The task is to find a crystal with an elastic constant C13 of 108 GPa, within 5 GPa, among 11 crystals of space group P3m1 that contain silicon. Each candidate is calculated separately with r2SCAN in the unnamed code.

The volume per atom of each candidate has been calculated before. The table that follows reports these results.

```
candidate	volume per atom (Å³)
TiNb2SiC4	12.930
Si7GeC8	10.524
TiNbSi	17.353
TiMoSi	15.949
Si7Ge5	21.159
TiCrSiC3	11.541
Si3Sn	23.498
Si3Ge	20.711
SiGe7	22.403
VSiC2	10.898
HfTa2SiC4	13.514
```

Among crystals of space group P3m1 that contain silicon, a larger volume per atom has in earlier results mostly gone together with a lower elastic constant C13. The search draws on this tendency.

For Si7Ge5, the first candidate, the calculation yields 27 GPa. The next candidate, HfTa2SiC4, has a smaller volume per atom of 13.514 Å³, since the last result was too low. It gives 142 GPa. The last two results define a straight line. It reaches the target at a volume per atom of roughly 15.774 Å³, so TiMoSi, at 15.949 Å³, is next. Its value is 148 GPa. Contrary to the rule of thumb, TiMoSi takes the result further from the target. Other factors besides the volume per atom must play a part. We go on. Since the value is too high, the next candidate should have a larger volume per atom. For Si3Ge (20.711 Å³), the result is 31 GPa. A linear estimate gives a volume per atom of about 17.577 Å³ for the target. Of the candidates left, TiNbSi lies closest, at 17.353 Å³. It gives 107 GPa. With this result the target is met within the tolerance. This crystal is the answer, and the search took five runs.